### Locating the biaxial strain in the (0001) plane at which GaS (P6_3/mmc) reaches the wanted minimum direct gap

This search fixes the biaxial strain in the (0001) plane for which GaS (P6_3/mmc) reaches a minimum direct gap of 1.275 eV, give or take 0.040 eV. Calculations: optB86b-vdW, VASP. We take structures that were relaxed beforehand with PBE+D3(BJ), not with the method of these calculations. The only settings we can calculate are -1, 0, +1 and +2 %.

We begin with 0 %, which yields 1.527 eV.

That is too high, and one run does not show which way to go. A second run at +1 % gives 1.292 eV.

The value is close enough to 1.275 eV, so the search closes after two runs.